### The mean nearest-neighbour distance of TiMoCN (P3m1) as we varied the biaxial strain in the (10-10) plane

What we set out to find was the biaxial strain in the (10-10) plane that brought the mean nearest-neighbour distance of TiMoCN (P3m1) to 2.128 Å within 0.002 Å, using PBEsol calculations in VASP. Only the settings -3.6, -2.4, -1.2 and 0 % are admissible for the calculations.

We opened with a run at 0 %. It returned 2.142 Å. Since stretching a crystal usually moves its atoms apart, and our value was too high, we went to −1.2 % next. It came out at 2.127 Å. This was close enough to 2.128 Å, so no further runs were needed.